Search over thickness of a film with (11-20) faces for a prescribed mean nearest-neighbour distance of VMoN2 (P-6m2)

This search determines the thickness of a film with (11-20) faces that brings the mean nearest-neighbour distance of VMoN2 (P-6m2) to 2.017 Å, within 0.002 Å. Calculations use PET-OMAD-S and are performed in UPET. Runs are available only at the following settings: 4.2, 5.6, 7 and 8.4 Å.

First run: setting 7 Å, result 2.006 Å.
This is below the target. One run does not show in which direction to move, so a second run is made at 4.2 Å. It gives 1.977 Å.
Since the last step increased the deviation, the search moves to 8.4 Å, on the other side. It gives 2.016 Å.
This value lies within the tolerance around the target of 2.017 Å, so the search stops here.

Summary of all runs, in the order carried out:

\begin{tabular}{lr}
\hline
thickness (Å) & mean nearest-neighbour distance (Å) \\
\hline
7 & 2.006 \\
4.2 & 1.977 \\
8.4 & 2.016 \\
\hline
\end{tabular}